**The density of In2SbAs (P-4m2) and the pressure that delivers it**

At what pressure does the density of In2SbAs (P-4m2) reach 5.983 g/cm³, to within 0.030 g/cm³? Calculations with PBE in Quantum ESPRESSO answer the question. Only certain settings are open to the calculations here, namely 0, 2, 4 and 6 GPa.

We begin at 0 GPa, which yields 5.373 g/cm³. So far the value is too low. Since pressure raises the density, the next setting to try is 2 GPa, which gives 5.607 g/cm³. A linear estimate from the last two runs points to roughly 5.2 GPa, so the next run is at 6 GPa, the nearest available, giving 5.994 g/cm³. That is within the tolerance, so the search stops here.

The table that follows brings together every run mentioned so far, in the order in which it was made.

```
pressure (GPa)  density (g/cm³)
0                         5.373
2                         5.607
6                         5.994
```